Which of 13 crystals that contain copper has a minimum optical phonon frequency of 43.96 cm⁻¹, within 4.00 cm⁻¹? To find out, we calculate the minimum optical phonon frequency with PET-OMat-S in UPET, one candidate at a time.

The bulk modulus of every candidate is known from previous calculations. Here they are:

```json
[
  {"candidate": "CuAg3Sn2 (Immm)", "bulk modulus (GPa)": 71},
  {"candidate": "KEuCu5Pd5 (Cmm2)", "bulk modulus (GPa)": 92},
  {"candidate": "Na2LiCuTe2 (P-6m2)", "bulk modulus (GPa)": 26},
  {"candidate": "Cu6AsP3 (R-3m)", "bulk modulus (GPa)": 96},
  {"candidate": "GaIn2Cu3O6 (C2/m)", "bulk modulus (GPa)": 127},
  {"candidate": "SrCuSb (half-Heusler)", "bulk modulus (GPa)": 46},
  {"candidate": "Cu2Pb (I4/mmm)", "bulk modulus (GPa)": 74},
  {"candidate": "InNiCu2 (P4/mmm)", "bulk modulus (GPa)": 130},
  {"candidate": "Cs2Cu2IBr5 (Fmm2)", "bulk modulus (GPa)": 11},
  {"candidate": "In2FeCu4W (R-3m)", "bulk modulus (GPa)": 132},
  {"candidate": "CdCo6Cu2Si3 (Cmmm)", "bulk modulus (GPa)": 171},
  {"candidate": "Al3CoNiCu (P4mm)", "bulk modulus (GPa)": 145},
  {"candidate": "MgCdCu4Sn2S8 (P-42m)", "bulk modulus (GPa)": 63}
]
```

Previous results give us a rule of thumb for crystals that contain copper. When their bulk modulus is higher, their minimum optical phonon frequency is mostly higher too, and this guides the choice.

The search begins with Cu2Pb, giving 53.39 cm⁻¹. The value lies above the target. A crystal with a lower bulk modulus should help, so CuAg3Sn2 (71 GPa) is next, giving 55.34 cm⁻¹. CuAg3Sn2 breaks the rule of thumb. Its result lies further from the target, which shows that the bulk modulus alone does not decide the outcome. Since the result lies above the target, the next candidate should have a lower bulk modulus. The choice is MgCdCu4Sn2S8 (63 GPa), giving 50.33 cm⁻¹. The result is above the target, so we turn to a crystal with a lower bulk modulus, namely SrCuSb (46 GPa), which gives 108.94 cm⁻¹. With SrCuSb, the value moved away from the target rather than toward it. The bulk modulus is a guide, not the whole answer, so we carry on. Since the value is too high, the search moves to a lower bulk modulus. Cs2Cu2IBr5, with 11 GPa, gives 19.50 cm⁻¹. Drawing a straight line through the last two points suggests a bulk modulus of roughly 21 GPa. The nearest remaining candidate is Na2LiCuTe2 (26 GPa), which gives 47.01 cm⁻¹. This crystal fits the target of 43.96 cm⁻¹, and the search ends here.